A target shear modulus among crystals of space group Pmn2_1 that contain germanium

Calculations with SevenNet-l3i5 in SevenNet 0.13.0 are run on 12 crystals of space group Pmn2_1 that contain germanium in turn. The aim is a shear modulus of 24.4 GPa. The tolerance is 0.8 GPa.

Each candidate has a mean nearest-neighbour distance from earlier calculations. These values are collected in the following table.

```
candidate,mean nearest-neighbour distance (Å)
Si2Ge3Sn,2.45
Ir2SiGe,2.47
CoNiSiGe,2.31
PdPtGe2,2.51
NiPtSiGe,2.40
NiPdSiGe,2.40
NiRuGe2,2.43
NiIrSiGe,2.42
NiPdGe2,2.43
ZrGeO4,1.97
SiGe2,2.43
Ni2SiGe,2.33
```

In earlier results for crystals of space group Pmn2_1 that contain germanium, the mean nearest-neighbour distance and the shear modulus mostly move in opposite directions. Candidates with a larger mean nearest-neighbour distance are therefore expected to have a lower shear modulus. This guides the choice.

1. The first calculation is for CoNiSiGe. The shear modulus is 46.1 GPa.
2. Since the value is too high, the next crystal needs a larger mean nearest-neighbour distance. Ir2SiGe has a mean nearest-neighbour distance of 2.47 Å. Its calculated value is 46.8 GPa.
3. The rule of thumb fails for Ir2SiGe, whose result moved away from the target. This shows that the mean nearest-neighbour distance does not explain everything. The search proceeds. Since the value is too high, the next crystal needs a larger mean nearest-neighbour distance. PdPtGe2 has a mean nearest-neighbour distance of 2.51 Å. Its calculated value is 24.8 GPa.

The target of 24.4 GPa is met by this crystal. The search stops after three runs.